At which biaxial strain in the (001) plane would the in-plane stress of Ni3Sn2Sb2 (Cm) come to 1.897 GPa, within 0.400 GPa? We answered this with LDA runs in VASP. Runs were possible only at -2, -1, +1 and +2 %.

The search began at +2 %, with a result of 3.466 GPa. Because more stretching needs more tensile stress, and the value so far was too high, we moved to +1 %. It gave 1.792 GPa. It was within the tolerance, so the search stopped there. By interpolation, the setting for exactly 1.897 GPa was about +1.06 %.